The lattice parameter c of HfCdB2O6 (R-3) as a function of pressure: work so far

We want to find the pressure at which the lattice parameter c of HfCdB2O6 (R-3) comes to 15.446 Å, to within 0.020 Å, using PBEsol calculations in Quantum ESPRESSO. The calculations can be done at 0, 1.5, 3, 4.5 and 6 GPa and at no other settings.

At 0 GPa, the starting point, the result is 15.607 Å.
Our current value was too high. Physics helps here: pressure usually shortens the lattice parameters. That fixes the side of the next setting, 1.5 GPa, and the run there gave 15.496 Å.
The change went the right way but fell short. Moving on to 4.5 GPa gives 15.287 Å.
The target lies between the results at 1.5 GPa and 4.5 GPa, so the next run is at 3 GPa, between the two. It gives 15.389 Å.
The target of 15.446 Å lies between the results for 1.5 GPa and 3 GPa, which are neighbouring settings, but neither result falls within the tolerance. The closest is 1.5 GPa, at 15.496 Å. A straight line between the two results reaches the target at about 2.2 GPa.

All runs mentioned above appear in the table below, in the same order in which they were made.

| pressure (GPa) | c (Å) |
|---|---|
| 0 | 15.607 |
| 1.5 | 15.496 |
| 4.5 | 15.287 |
| 3 | 15.389 |